The share of Cs replaced by Rb at which Cs2LiInCl6 (R-3m) reaches a target density

The question is which share of Cs replaced by Rb gives Cs2LiInCl6 (R-3m) a density of 3.21 g/cm³, within 0.02 g/cm³. It is answered by calculations with PBEsol, carried out in VASP. Calculations are available only at the following settings: 0, 25, 50, 75 and 100 %.

The search begins at 75 %, which gives 3.32 g/cm³. Too high so far. To find out which way to move, a second run is made at 50 %, and it yields 3.43 g/cm³. The last two runs, joined by a straight line, point to about 100 %. The nearest setting that can be used is 100 %, giving 3.21 g/cm³. The result agrees with the target of 3.21 g/cm³ within the tolerance, so the search stops here.